Finding the biaxial strain in the (001) plane that gives GaAl3N4 (Pm-3m) a chosen band gap

Runs in VASP with G0W0@PBEsol are used to find the biaxial strain in the (001) plane at which the band gap of GaAl3N4 (Pm-3m) comes to 3.118 eV, to within 0.020 eV. Before these calculations, each structure was relaxed using PBEsol. The available settings are 0, +0.75, +1.5 and +2.25 %, and no others.

Starting at 0 %, the value comes out at 3.387 eV.

The first run used the setting at one end of the range, and its value was too high. Only settings on one side remain, so +1.5 % is next. It gives 3.114 eV.

That is within the tolerance, so the search ends here.

An interpolation between the runs gives about +1.478 % for exactly 3.118 eV.